### Finding the share of Ge replaced by Si that gives TiVGe2 (Pmm2) a target volume per atom

Calculations with PBEsol in GPAW are used to find the share of Ge replaced by Si at which TiVGe2 (Pmm2) has a volume per atom of 14.6 Å³, within 0.1 Å³. Calculations can be performed at 0, 25, 50, 75 and 100 % only.

The first run, at 0 %, gives 14.9 Å³. With the first run at an end of the range and its value too high, only one direction is left to explore. The workflow continues with 25 %: 14.6 Å³. This is within the tolerance of the target, and the search ends after two runs.